Screening of crystals of the Cu3Au type for a target maximum zone-centre phonon frequency without LO shift

Among 9 crystals of the Cu3Au type, a crystal with a maximum zone-centre phonon frequency without LO shift of 158 cm⁻¹ (tolerance 6 cm⁻¹) was sought. Each candidate was calculated in turn with LDA in CP2K. The bulk modulus of each candidate was already known from earlier calculations and is listed below.

\begin{tabular}{lr}
\hline
candidate & bulk modulus (GPa) \\
\hline
YSn3 & 69.16 \\
Ni3Ge & 244.52 \\
Ti3Hg & 139.93 \\
YAl3 & 84.05 \\
ZrNi3 & 215.28 \\
Ag3Hg & 125.23 \\
YIn3 & 70.92 \\
YPb3 & 62.11 \\
Ni3Si & 264.97 \\
\hline
\end{tabular}

Previous results for crystals of the Cu3Au type had shown that a higher bulk modulus was mostly accompanied by a higher maximum zone-centre phonon frequency without LO shift, and the next pick was based on this.

The first candidate was Ni3Ge, with a maximum zone-centre phonon frequency without LO shift of 308 cm⁻¹. With the result too high, the search moved to a lower bulk modulus: YAl3 (84.05 GPa), which gave 302 cm⁻¹. Since the value exceeded the target, YPb3 was chosen for its lower bulk modulus of 62.11 GPa. The result was 129 cm⁻¹. Drawing a straight line through the last two points gave a bulk modulus of about 65.79 GPa. YSn3, with 69.16 GPa, was nearest among those left and yielded 155 cm⁻¹. This crystal satisfied the criterion, and the search was closed.